The minimum optical phonon frequency of ZrS2 (single layer) depends on the strain along the line at right angles to a shortest lattice vector under uniaxial stress. We look for the strain along the line at right angles to a shortest lattice vector under uniaxial stress at which it equals 134 cm⁻¹, within 2 cm⁻¹. All runs use MACE-MPA-0 in MACE 0.3.16. The calculations are limited to the settings 0, +1.2, +2.4 and +4.8 %.

We begin at 0 %. The result is 170 cm⁻¹. The first setting lies at the end of the range. Its value is too high. So the search continues on the one side that is left, with +1.2 %. This gives 161 cm⁻¹. A straight line through the last two runs reaches the target at about +4.8 %. The nearest available setting is +4.8 %. It gives 135 cm⁻¹. The tolerance is met. The search took three runs.